The search covers 12 crystals that contain aluminium, with the goal of a transverse speed of sound of 4.75 km/s within 0.06 km/s. One candidate at a time is calculated with PET-OMAD-S, run in UPET 0.3.1. The table below gives the known mean atomic mass of every candidate.

| candidate | structure | mean atomic mass (u) |
|---|---|---|
| Al2Ga5Sb3As4 | R3m | 76.3 |
| AlIn5P6 | P-4m2 | 65.6 |
| Al2Ga2SbAs3 | Pmm2 | 67.5 |
| Al3InP4 | P-43m | 40.0 |
| Al2GaIn3As6 | P3m1 | 76.5 |
| AlMoN2 | P3m1 | 37.7 |
| AlGaInP3 | Imm2 | 50.7 |
| Sc3AlGa2N6 | C2/m | 32.1 |
| Al4Sb3P | Amm2 | 63.0 |
| AlIn2N3 | P-3m1 | 49.8 |
| AlGaIn2Sb2As2 | Cm | 90.0 |
| Al3SbAs2 | Imm2 | 58.8 |

Earlier results for crystals that contain aluminium show that those with a higher mean atomic mass mostly have a lower transverse speed of sound. This trend guides the choice of the next candidate.

For Al2Ga2SbAs3, the first candidate, the result is 2.73 km/s. To raise the value toward the target, we move to a lower mean atomic mass with Sc3AlGa2N6, whose mean atomic mass is 32.1 u. Its result is 4.71 km/s. The result falls within the tolerance, so this crystal is the one sought, found after two runs.